The thickness of a film with (110) faces at which the electron affinity of AlP (zinc blende) reaches 4.34 eV, within 0.01 eV, was sought by calculations at the r2SCAN level with GPAW. The accessible settings are restricted to 3.9, 7.7, 11.6 and 15.5 Å, and no runs are possible at any other value.

At 15.5 Å, a value of 4.37 eV was obtained in the first run. A value above the target was obtained in the first run, which used a setting at one end of the range. The search is therefore continued on the one remaining side, with 7.7 Å. The result is 4.22 eV. The target falls between the values obtained at 7.7 Å and 15.5 Å. An intermediate run at 11.6 Å gave 4.34 eV. The target is reached at 11.6 Å, with 4.34 eV. The search was thus completed after three runs.

In the table below, each run described above is given in the order of execution.

| thickness (Å) | electron affinity (eV) |
|---|---|
| 15.5 | 4.37 |
| 7.7 | 4.22 |
| 11.6 | 4.34 |